The task is to find the pressure for which the elastic constant C13 of LiCoO2 (R-3m) equals 94 GPa, allowing 3 GPa. Runs are done with PBEsol in Quantum ESPRESSO. We are restricted to 0, 5, 10 and 15 GPa. Any other setting cannot be run.

Began at 0 GPa and got 73 GPa. A value below the target at the end of the range leaves only one direction open. The run with 5 GPa comes next and gives 93 GPa. That meets the target of 94 GPa within tolerance. No further runs needed.